**Search over biaxial strain in the (010) plane for a target volume per atom of PtIr7 (Cmmm)**

The aim was to find the biaxial strain in the (010) plane that brings the volume per atom of PtIr7 (Cmmm) to 14.606 Å³, within 0.040 Å³. I calculated it with PBEsol in VASP 6.6.1. Calculations are possible at -2.4, -1.2, 0, +1.2 and +2.4 % only, and at no other setting.

I started at 0 %, which gives 14.193 Å³. So far the value is too low. Since stretching a crystal usually gives it more volume, I moved to +2.4 %, which gives 14.579 Å³. I accepted this value, since it lies within the tolerance, and made no further runs.